Among 11 bismuth-doped crystals that contain tin, we look for one with a change in volume per atom of 0.773 %, within 0.100 %. The change in volume per atom is calculated with r2SCAN using VASP 6.6.1, for one candidate after another. Earlier calculations already give the distance to the site's neighbours of each candidate, as listed in the table below.

```
candidate   crystal structure                      defect  mean distance to neighbours (Å)
SiGe2Sn3N8               Imm2  Bi-doped, cell of 28 atoms                            2.292
SnPb3Te3Se             P4/mmm  Bi-doped, cell of 32 atoms                            3.213
Hf3SnO8                  Immm  Bi-doped, cell of 24 atoms                            2.200
Ba2ZrSnO6              P4/mmm  Bi-doped, cell of 40 atoms                            2.177
Pd3Sn              Cu3Au type  Bi-doped, cell of 32 atoms                            2.878
SrGaSnH                  P3m1  Bi-doped, cell of 36 atoms                            2.786
SnSiO4                   Cmmm  Bi-doped, cell of 24 atoms                            2.163
NaSnP                  P6_3mc  Bi-doped, cell of 24 atoms                            2.676
TiSnO3                   P4mm  Bi-doped, cell of 30 atoms                            2.368
HfSn3O8                  Cmmm  Bi-doped, cell of 24 atoms                            2.210
Si5Sn                    P3m1  Bi-doped, cell of 24 atoms                            2.644
```

In earlier results for bismuth-doped crystals that contain tin, the distance to the site's neighbours and the change in volume per atom have mostly moved in opposite directions, so that a larger distance to the site's neighbours usually means a smaller change in volume per atom. We follow this pattern when choosing the next candidate.

For the first candidate, Bi-doped HfSn3O8, the change in volume per atom is 3.294 %. This is too high, so a crystal with a larger distance to the site's neighbours comes next: Bi-doped SrGaSnH, with 2.786 Å. It gives 0.979 %. Joining the last two results with a straight line points to a distance to the site's neighbours near 2.837 Å. The closest remaining candidate is Bi-doped Pd3Sn, at 2.878 Å, which yields 0.749 %. This matches the target within the tolerance, so this crystal is the one we were looking for.